**Searching crystals that contain strontium for a given Debye temperature**

We look among 10 crystals that contain strontium for one whose Debye temperature is 227 K, to within 10 K. Each candidate is calculated separately with PBEsol in VASP. The table lists the volume per atom of every candidate, taken from earlier calculations.

\begin{tabular}{lr}
\hline
candidate & volume per atom (Å³) \\
\hline
SrZn2N2 (P-3m1) & 13.25 \\
Sr2Bi (I4/mmm) & 37.89 \\
Sr2ZnN2 (I4/mmm) & 18.61 \\
Sr4Te3S (Pm-3m) & 34.03 \\
SrMg2InSn (I4mm) & 27.27 \\
BaSr2Cl6 (P-6) & 25.64 \\
Sr4Se3S (Pm-3m) & 29.08 \\
SrFeO3 (cubic perovskite) & 10.93 \\
SrCd3F8 (Pm-3m) & 13.79 \\
Sr2SeO (P4/mmm) & 24.33 \\
\hline
\end{tabular}

In earlier results for crystals that contain strontium, volume per atom and Debye temperature mostly move in opposite directions: a larger volume per atom, a lower Debye temperature. That tells us where to look. The first crystal calculated is SrZn2N2. Result: 510 K. The result is above the target, so we move to a larger volume per atom. Sr4Te3S has 34.03 Å³ and gives 230 K. That settles it. This crystal is the one looked for.